The question is at which biaxial strain in the (100) plane the mean nearest-neighbour distance of Al3CoNi (Imm2) equals 2.4420 Å, to within 0.0010 Å. It is answered by PET-OMat-S calculations carried out in UPET. Runs are available only at the following settings: -1, -0.5, 0, +0.5 and +1 %.

The first run is made at +0.5 % and gives 2.4356 Å.
Because stretching a crystal usually moves its atoms apart, and the value obtained so far is too low, the search moves to +1 %. This run gives 2.4422 Å.
The search is terminated: the tolerance is satisfied after two runs.
Interpolation between the runs gives exactly 2.4420 Å at about +0.985 %.